Goal: a mean nearest-neighbour distance of 2.2523 Å for Ga8As4P3N (R3m), within 0.0009 Å, by varying the biaxial strain in the (0001) plane. All runs use r2SCAN+D4 in the unnamed plane-wave code. Calculations can be run at -0.75, 0, +0.75 and +1.5 % and at no other settings.

The first run, at +1.5 %, gives 2.2710 Å. It is known that stretching a crystal usually moves its atoms apart. As the value so far is too high, +0.75 % is chosen next and yields 2.2649 Å. From a straight line through the last two results, the target lies near -0.80 %. At -0.75 %, the closest available setting, the result is 2.2529 Å. That is close enough to 2.2523 Å, and no further runs are made.